## Finding the biaxial strain in the (0001) plane that gives BaAlGeH (P3m1) a chosen strain normal to the plane

The question is at which biaxial strain in the (0001) plane the strain normal to the plane of BaAlGeH (P3m1) reaches −1.598 %, within 0.300 %. Calculations with CHGNet 0.3.0+D3(BJ) in the chgnet package are used to answer it. Runs can be carried out at -2, -1, +1 and +2 %, and at no other setting.

A first run at +2 % gives −3.028 %.

Because a crystal that is stretched in a plane usually gets thinner across it, the search can respond to a value that is too low in a definite way. It continues with −1 %. That run gives 1.617 %.

The last two runs define a straight line that meets the target at roughly +1.1 %. The setting +1 % lies closest to this. It gives −1.722 %.

This lies within the tolerance of the target, and the search ends.